Which of these 11 crystals of space group Pnma has a band gap of 7.51 eV, within 0.20 eV? We calculate the band gap one candidate at a time, using HSE06@PBE in GPAW. All geometries come from a prior relaxation with PBE.

Candidates and their known mean atomic mass:

```json
[
  {"candidate": "Sr2ZnS3", "mean atomic mass (u)": 56.13},
  {"candidate": "ZnSnO3", "mean atomic mass (u)": 46.42},
  {"candidate": "CaH2", "mean atomic mass (u)": 14.03},
  {"candidate": "BaZrS3", "mean atomic mass (u)": 64.95},
  {"candidate": "ZrPbS3", "mean atomic mass (u)": 78.92},
  {"candidate": "WPb2O5", "mean atomic mass (u)": 84.78},
  {"candidate": "SrH2", "mean atomic mass (u)": 29.88},
  {"candidate": "BaF2", "mean atomic mass (u)": 58.44},
  {"candidate": "LiNbO3", "mean atomic mass (u)": 29.57},
  {"candidate": "Li3NO4", "mean atomic mass (u)": 12.35},
  {"candidate": "BaH2", "mean atomic mass (u)": 46.45}
]
```

Guide for the choice: among crystals of space group Pnma, a higher mean atomic mass has mostly come with a smaller band gap in earlier results.

Start: CaH2, with a band gap of 4.18 eV. The result is below target. We move to a lower mean atomic mass and pick Li3NO4 (12.35 u). Result: 7.48 eV. The target was 7.51 eV. This crystal meets it, so the search stops.